Exercise: screening crystals that contain silicon by minimum direct gap

Among 12 crystals that contain silicon, one with a minimum direct gap of 2.217 eV, within 0.200 eV, is to be found. Candidates are calculated one by one with PBEsol in GPAW. Before these calculations, the structures were relaxed with a different method, PBE.

For each candidate, the mean atomic mass is known in advance. It is listed here.

| candidate | mean atomic mass (u) |
|---|---|
| HfSi2Ge3N8 (Pm) | 40.33 |
| SiSn2CO8 (C2) | 33.79 |
| RuSi (P2_13) | 64.58 |
| ZnSiS3 (R3c) | 37.93 |
| Si3GeO8 (C2) | 23.74 |
| SiGeSn2O8 (C2/m) | 38.84 |
| SiC (wurtzite) | 20.05 |
| Si2GeO6 (C2) | 24.98 |
| TiSiO4 (P-42_1m) | 23.32 |
| HfTiSi2O8 (I-4m2) | 34.21 |
| SiGeN2O (Cc) | 28.95 |
| ZnSiO3 (R-3) | 28.29 |

Among crystals that contain silicon, a higher mean atomic mass mostly goes with a smaller minimum direct gap, according to earlier results. This helps us choose the next candidate.

Starting with Si2GeO6, we find a minimum direct gap of 4.701 eV. The result is above the target. The next candidate should have a higher mean atomic mass, so we take HfSi2Ge3N8 (40.33 u) and obtain 2.263 eV. That matches the target of 2.217 eV, and the search is complete.